This report covers a search for the biaxial strain in the (010) plane that gives Sn2S3 (Pnma) a volume per atom of 25.3 Å³ within 0.1 Å³, based on rVV10 calculations in the unnamed code. Only 0, +1, +2 and +3 % are available as settings for the runs.

The initial calculation is made at 0 % and returns 24.5 Å³. Status: the value is too low. It is known that stretching a crystal usually gives it more volume. Setting +1 % lies on the side this indicates, and its result is 24.9 Å³. A straight line through the last two runs reaches the target at about +2.0 %. The nearest available setting, +2 %, gives 25.3 Å³. This is within tolerance of the target, and the search ends.